Tuning the transverse strain of CsPbIBr2 (P4/mmm) through the strain along [110] under uniaxial stress

This section searches for the strain along [110] under uniaxial stress at which CsPbIBr2 (P4/mmm) has a transverse strain of 0.300 %, within 0.060 %. The runs use PBEsol in VASP. At present, the runs are limited to -1.6, -0.8, +0.8 and +1.6 %.

Starting at -1.6 % gives a value of 0.580 %. So far the result is too high, and a crystal that is stretched in one direction usually shrinks across it. This points to +0.8 % as the next setting. It gives -0.286 %. Following a straight line through the last two points, the target should be reached near -0.82 %. At -0.8 %, the closest available setting, the result is 0.286 %. This is within the tolerance, so the search ends here.